The task is to find, among 12 crystals that contain germanium, one with a band gap of 3.30 eV, to within 0.20 eV. Each candidate is calculated separately with PBE+D3(BJ) in Quantum ESPRESSO 7.5. Before these calculations, the structures had been relaxed with another method, PBEsol.

For all candidates the mean atomic mass is known beforehand. The table below gives it.

```
candidate	mean atomic mass (u)
In2SiGeO7 (Cm)	40
GePb4C3 (P-4m2)	117
LaSi2Ge2 (P-3m1)	68
Ga2SiGeO7 (Cm)	32
Si4Ge3C (Amm2)	43
GeAs2CO (Cc)	50
Si3GeO8 (Pmmm)	24
Si2GeC (Pm)	35
ZnCdGeSnO6 (R3)	47
Li4SiGeO6 (Cm)	19
SiGe2SnO8 (C2)	35
In2Ge2O7 (C2/m)	44
```

Within crystals that contain germanium, the band gap has mostly been smaller where the mean atomic mass is higher, according to earlier results. This rule, limited to crystals that contain germanium, steers the choice of candidates. The search starts with Si2GeC, which gives 0.00 eV. The result falls short, and the next choice is Si3GeO8, whose mean atomic mass of 24 u is lower. It yields 3.96 eV. A linear estimate through the last two results gives a mean atomic mass of about 26 u. Next is Ga2SiGeO7, with 32 u, the closest among the remaining candidates. The result is 2.87 eV. After three runs, the search ends without a match. The results so far and the rule that guided the search place the wanted crystal at a mean atomic mass between 24 u and 32 u, yet none of the untried candidates falls in that range. The closest result was that of Ga2SiGeO7, at 2.87 eV.